**Which of the crystals that contain indium has the wanted band gap**

We look for a crystal among 10 crystals that contain indium with a band gap of 1.857 eV. A deviation of up to 0.060 eV is accepted. Each candidate is calculated separately with VASP 6.6.1 at the r2SCAN+rVV10 level. The crystal structures were relaxed beforehand with r2SCAN. Known values of mean atomic mass for the candidates:

```json
[
  {"candidate": "Y2Sc2InN5", "structure": "Immm", "mean atomic mass (u)": 45.26},
  {"candidate": "AlIn3P4", "structure": "P3m1", "mean atomic mass (u)": 61.92},
  {"candidate": "Ga2In4As3P3", "structure": "P3m1", "mean atomic mass (u)": 76.37},
  {"candidate": "MgInAg2", "structure": "Heusler", "mean atomic mass (u)": 88.72},
  {"candidate": "InAgBi", "structure": "Imm2", "mean atomic mass (u)": 143.89},
  {"candidate": "AlIn3Sb4", "structure": "P3m1", "mean atomic mass (u)": 107.31},
  {"candidate": "In2NiO4", "structure": "I4/mmm", "mean atomic mass (u)": 50.33},
  {"candidate": "Al3InP4", "structure": "P-4m2", "mean atomic mass (u)": 39.96},
  {"candidate": "Al2Ga3InAs6", "structure": "P3m1", "mean atomic mass (u)": 68.96},
  {"candidate": "GaIn2Sb2P", "structure": "I-4m2", "mean atomic mass (u)": 95.64}
]
```

In earlier results for crystals that contain indium, candidates whose mean atomic mass is higher mostly have a band gap that is smaller. We rely on this when choosing.

The first candidate is In2NiO4. Its band gap comes out as 0.000 eV.

Too low. We move to a lower mean atomic mass and try Al3InP4 (39.96 u). The result is 1.817 eV.

This crystal meets the target of 1.857 eV within the tolerance. We stop here, after two runs.